This entry searches 13 crystals that contain aluminium for an effective electron mass of 0.29 mₑ, within 0.02 mₑ. Each candidate is calculated in turn with PBE in GPAW. Earlier calculations give the minimum direct gap of each candidate. They are listed below.

| candidate | structure | minimum direct gap (eV) |
|---|---|---|
| LaAlPbO4 | I4mm | 2.362 |
| GaAlN2 | R3m | 2.431 |
| AlGa5N6 | P3m1 | 1.859 |
| LaYAl2O6 | I-42m | 3.682 |
| AlGa4As5 | Cm | 0.454 |
| Al2Ag2TeSe3 | C2 | 1.030 |
| AlIn5P6 | P3m1 | 0.766 |
| LaAl2SbO6 | R3 | 3.393 |
| YAl3O6 | R3 | 4.954 |
| Al2O3 | R-3c | 5.814 |
| Cs2Al2SO3 | R-3m | 3.542 |
| ScAl2GaS6 | R3 | 1.931 |
| Al4SbAs3 | I-42m | 1.117 |

The choice is guided by earlier results for crystals that contain aluminium. In these, a larger minimum direct gap mostly comes with a larger effective electron mass.

First candidate: ScAl2GaS6, with an effective electron mass of 0.85 mₑ. Too high. AlGa4As5 is chosen next for its smaller minimum direct gap of 0.454 eV. The result is 0.03 mₑ. By a straight line through the last two results, the target lies at a minimum direct gap of about 0.922 eV. Among those not yet calculated, Al2Ag2TeSe3 is closest, with 1.030 eV. Its result is 0.12 mₑ. Too low. AlGa5N6 is chosen next for its larger minimum direct gap of 1.859 eV. The result is 0.17 mₑ. This search ends with no crystal found. It used four runs. The wanted minimum direct gap is expected between 1.859 eV and 1.931 eV, based on the results and the search rule. The candidates not yet computed all fall outside that range. The best result is 0.17 mₑ, obtained for AlGa5N6.